# Solution: choosing the strain along [001] under uniaxial stress that gives LiFeP (P4/nmm) its wanted uniaxial stress

The task is to find the strain along [001] under uniaxial stress at which LiFeP (P4/nmm) has a uniaxial stress of 2.6 GPa, within 0.3 GPa. The runs use PET-MAD-S 1.6 in UPET. Runs can be done only at -3, -1.5, +1.5 and +3 %.

Starting at +1.5 %, the result is 1.4 GPa. The value so far is too low. Since more stretching needs more tensile stress, the next setting is +3 %, which gives 2.5 GPa. That result is close enough to the target of 2.6 GPa, and the search stops after two runs.